The aim of this part is to find the pressure at which the density of NaInB2C2 (P-3m1) reaches 4.806 g/cm³, to within 0.010 g/cm³, using PBEsol calculations in VASP 6.6.1. Only the settings 0, 1.5, 3 and 6 GPa were available for the runs.

At 0 GPa, the first calculation gives 4.676 g/cm³. Physics gives a clear hint here: pressure raises the density. With the value too low, the next setting to try was 1.5 GPa, and it produced 4.739 g/cm³. From a linear estimate based on the last two runs, the target should be reached at about 3.1 GPa. Running at the nearest available setting, 3 GPa, gives 4.799 g/cm³. This value is sufficiently close to the target, and so no further runs were needed.

All the runs discussed so far are summarised below in the sequence in which they were performed.

| pressure (GPa) | density (g/cm³) |
|---|---|
| 0 | 4.676 |
| 1.5 | 4.739 |
| 3 | 4.799 |